Selecting from crystals of space group Pmm2 that contain iridium by maximum zone-centre phonon frequency without LO shift

The task is to find which of 10 crystals of space group Pmm2 that contain iridium has a maximum zone-centre phonon frequency without LO shift of 355.8 cm⁻¹, within 6.0 cm⁻¹. The maximum zone-centre phonon frequency without LO shift is calculated for one candidate at a time with MACE-MPA-0 in MACE.

We already have the mean atomic mass for all candidates, as listed here.

```
candidate	mean atomic mass (u)
NiIrW2	154.65
NiIrSiGe	87.91
Ni3Ir	92.07
AgPt2IrMo4	134.26
TaPtIrW	188.02
Cu3Ir	95.71
Al4Ni2CuIr	60.13
NiCu2Ir	94.50
Al4Ni2RhIr	65.06
FeNi2Ir	91.36
```

The search is guided by a trend seen in earlier results for crystals of space group Pmm2 that contain iridium. Those with a higher mean atomic mass mostly have a lower maximum zone-centre phonon frequency without LO shift.

1. We start with AgPt2IrMo4, which gives 215.8 cm⁻¹.
2. Too low, so we choose a lower mean atomic mass. The next candidate is Al4Ni2CuIr (60.13 u), which gives 352.8 cm⁻¹.

Its result is within the tolerance, so the search stops here with this crystal as the answer.